# Which pressure gives GaInO3 (R-3) the wanted volume per atom?

The question here is at which pressure the volume per atom of GaInO3 (R-3) reaches 10.93 Å³, within 0.04 Å³. Calculations with PET-OMAD-S in UPET answer it. Since the calculations can only be done at 0, 4, 8 and 16 GPa, the question really comes down to which of these settings gets closest.

Starting at 0 GPa, the value is 11.19 Å³. The current result is too high, and pressure lowers the volume per atom. Putting those two together, the next setting to try was 8 GPa. It gave 10.75 Å³. From the last two runs, a linear estimate gives about 4.7 GPa. Taking the nearest available setting, 4 GPa, the result is 10.96 Å³. That is within the tolerance, so the search stops here.